Target for this search: a Debye temperature of 177 K, within 3 K, among 14 crystals that contain selenium. The candidates are calculated one by one with PET-OMat-S in UPET.

Earlier calculations provide the volume per atom for every candidate, as given in the following table.

<table>
<tr><th>candidate</th><th>structure</th><th>volume per atom (Å³)</th></tr>
<tr><td>Mg2Zn2Cd4Te5Se3</td><td>Pm</td><td>31.540</td></tr>
<tr><td>Zn3Te2Se</td><td>Imm2</td><td>27.498</td></tr>
<tr><td>AlPbAsSe</td><td>P4/mmm</td><td>24.529</td></tr>
<tr><td>Sr3Te2Se</td><td>P-6m2</td><td>35.998</td></tr>
<tr><td>ZnWSe4</td><td>Pnc2</td><td>22.088</td></tr>
<tr><td>MgPb3Se4</td><td>Pm-3m</td><td>28.243</td></tr>
<tr><td>CdPb3Se2S2</td><td>R-3m</td><td>26.834</td></tr>
<tr><td>Nb2Mo2Se5S</td><td>Pm</td><td>19.591</td></tr>
<tr><td>Cd2SeS</td><td>P3m1</td><td>27.997</td></tr>
<tr><td>BeCd4Te4Se</td><td>R3m</td><td>32.230</td></tr>
<tr><td>ZnCd2Hg2Se5</td><td>Imm2</td><td>28.920</td></tr>
<tr><td>Ba2Sr2TeSe3</td><td>P4/mmm</td><td>36.332</td></tr>
<tr><td>Mg3Zn3TeSe3S2</td><td>P31m</td><td>25.013</td></tr>
<tr><td>MgCdTeSe</td><td>I2_12_12_1</td><td>31.728</td></tr>
</table>

Previous results for crystals that contain selenium point to an opposing tendency, namely that a larger volume per atom mostly accompanies a lower Debye temperature. This informs the choice.

The search began with Mg2Zn2Cd4Te5Se3. Its Debye temperature came out as 186 K. As the value is too high, the search moved to a larger volume per atom, choosing BeCd4Te4Se (32.230 Å³). The calculation gave 175 K. The result matches the target of 177 K, so this is the crystal that was looked for. The search took two runs.